**Finding the number of layers at which SbBr3 (R-3) reaches a target electron affinity**

At which number of layers does the electron affinity of SbBr3 (R-3) reach 3.794 eV, within 0.007 eV? Calculations with r2SCAN+D4 in VASP 6.6.1 should answer this. All structures had been relaxed with r2SCAN+D3(BJ) before these calculations. Calculations can be done at 1, 2, 3 and 4 layers and at no other setting.

A first run at 3 layers comes out at 3.911 eV.

That is too high. One run alone does not tell which way to go, so the next is at 2 layers. It gives 3.856 eV.

The last step helped but fell short, so we go on to 1 layer, which gives 3.792 eV.

That matches 3.794 eV within the tolerance, so no more runs are needed.

Below is a summary of the runs, in the sequence they were carried out.

```
layers  electron affinity (eV)
3                        3.911
2                        3.856
1                        3.792
```